## Picking a crystal by its Fermi velocity from crystals that contain barium

The goal is a Fermi velocity of 7.09 ×10⁵ m/s, to within 0.10 ×10⁵ m/s, among 12 crystals that contain barium. Candidates are calculated one after another with PBE in Quantum ESPRESSO.

The table gives the known mean atomic mass of every candidate.

<table>
<tr><th>candidate</th><th>mean atomic mass (u)</th></tr>
<tr><td>BaHfBiSb (R3m)</td><td>162</td></tr>
<tr><td>BaHfSiCl (R3m)</td><td>95</td></tr>
<tr><td>BaHfCCl (R3m)</td><td>91</td></tr>
<tr><td>BaSrMg2 (Cm)</td><td>68</td></tr>
<tr><td>BaCd (CsCl type)</td><td>125</td></tr>
<tr><td>BaAu2 (P6/mmm)</td><td>177</td></tr>
<tr><td>BaScSiGe (Amm2)</td><td>71</td></tr>
<tr><td>BaHg (CsCl type)</td><td>169</td></tr>
<tr><td>BaSi (Cmcm)</td><td>83</td></tr>
<tr><td>BaSb2 (P6/mmm)</td><td>127</td></tr>
<tr><td>BaSi2 (CdI2 type)</td><td>64</td></tr>
<tr><td>Ba2InBi (Amm2)</td><td>150</td></tr>
</table>

The mean atomic mass serves as a guide here, since earlier results for crystals that contain barium show that a higher mean atomic mass mostly comes with a higher Fermi velocity.

The first candidate is BaHfCCl, with a Fermi velocity of 4.82 ×10⁵ m/s.

Too low, so next comes a crystal with a higher mean atomic mass: BaHfBiSb, at 162 u. It gives 5.63 ×10⁵ m/s.

The result is below the target. We move to a higher mean atomic mass and take BaAu2 (177 u), which gives 7.09 ×10⁵ m/s.

This is the crystal that was looked for. Total: three runs.